This search asks which strain along [001] under uniaxial stress gives HfO2 (P4_2/nmc) a minimum direct gap of 6.11 eV, to within 0.01 eV. Each step is a TASK calculation in GPAW. We take the structures as relaxed with PBEsol and do not relax them again. Each candidate setting must come from this list: -2, -1, 0, +1 and +2 %.

The first run, at -2 %, gives 5.81 eV. No setting lies past the first one, and that first run gives a value that is too low. The search therefore turns to the remaining side and tries 0 %, which produces 6.07 eV. Still short of the target, we push on to +1 %, which returns 6.09 eV. Drawing a straight line through the two latest points puts the target near +2.0 %. At +2 %, the nearest setting we can use, the value is 6.11 eV. That is within the tolerance, so the search stops here.